Defect formation energy among zinc vacancies

Which of 12 zinc vacancies has a defect formation energy of 1.488 eV, within 0.200 eV? The defect formation energy is calculated for one candidate at a time, with PBEsol in the unnamed plane-wave code.

Earlier calculations provide the outward shift of the neighbours. The table shows it for each candidate.

<table>
<tr><th>candidate</th><th>crystal structure</th><th>defect</th><th>mean outward shift of neighbours (Å)</th></tr>
<tr><td>ZnCdTe2</td><td>Cm</td><td>Zn vacancy (site 1 of 2), cell of 31 atoms</td><td>-0.19</td></tr>
<tr><td>Zn2SiO4</td><td>I-42d</td><td>Zn vacancy, cell of 27 atoms</td><td>0.10</td></tr>
<tr><td>Mg3ZnO4</td><td>Cmmm</td><td>Zn vacancy, cell of 31 atoms</td><td>0.11</td></tr>
<tr><td>Zn5Te2Se2S</td><td>R3m</td><td>Zn vacancy (next to 4 Te), cell of 29 atoms</td><td>-0.27</td></tr>
<tr><td>CaZn5O6</td><td>P3m1</td><td>Zn vacancy (site 3 of 5), cell of 35 atoms</td><td>0.56</td></tr>
<tr><td>Zn2Cd3TeS4</td><td>I-4m2</td><td>Zn vacancy, cell of 29 atoms</td><td>0.03</td></tr>
<tr><td>ZnCuAgPt</td><td>Pmm2</td><td>Zn vacancy, cell of 31 atoms</td><td>-0.03</td></tr>
<tr><td>Zn2Hg3Te4Se</td><td>R3m</td><td>Zn vacancy (next to 4 Te), cell of 29 atoms</td><td>-0.17</td></tr>
<tr><td>ZnAgPt2</td><td>Pmmm</td><td>Zn vacancy, +1% biaxial strain in the (100) plane, cell of 31 atoms</td><td>-0.03</td></tr>
<tr><td>ScZn3GaO6</td><td>R3m</td><td>Zn vacancy (site 3 of 3), cell of 32 atoms</td><td>0.27</td></tr>
<tr><td>ZnCu7</td><td>P2/m</td><td>Zn vacancy, cell of 31 atoms</td><td>-0.04</td></tr>
<tr><td>Zn2CdSe3</td><td>P6_3mc</td><td>Zn vacancy (site 2 of 2), cell of 47 atoms</td><td>-0.09</td></tr>
</table>

The rule for zinc vacancies is simple. A larger outward shift of the neighbours mostly comes with a higher defect formation energy. So outward shift of the neighbours guides the search.

1. The calculation for the Zn vacancy in ZnAgPt2 comes first. It gives a defect formation energy of 2.660 eV.
2. The value is too high. A smaller outward shift of the neighbours should help, so we try the Zn vacancy in ZnCdTe2 (-0.19 Å). It gives 2.273 eV.
3. That is too high. So a crystal with a smaller outward shift of the neighbours is next: the Zn vacancy in Zn5Te2Se2S, with -0.27 Å. It gives 1.575 eV.

This crystal matches the target. The search ends.